The question is which of 9 crystals that contain potassium reaches an effective electron mass of 0.498 mₑ, within 0.010 mₑ. I compute the candidates one by one with PBE in VASP 6.6.1. The band gap of each candidate is known from earlier calculations and is listed below.

```
candidate    structure  band gap (eV)
KLaTeS             R3m           1.76
Cs3K9Zn2Se8         Cm           1.67
KNa7B4O10           P1           3.65
CsKI2            P-3m1           3.76
KLuSn2O6          Amm2           0.99
K2Hg3Ge2Te8         C2           0.70
K2AgBi            Cmcm           0.70
K2SnPbI6        P4/mmm           0.82
K2ZrAlBO6          R3m           3.46
```

I chose candidates with this in mind: among crystals that contain potassium, earlier results show that the effective electron mass is mostly larger where the band gap is larger.

The first candidate is KLaTeS, with an effective electron mass of 0.708 mₑ. The result is too high. I move to a smaller band gap and try K2Hg3Ge2Te8 (0.70 eV), which gives 0.495 mₑ. With this result, the search is complete. This is the crystal I was after.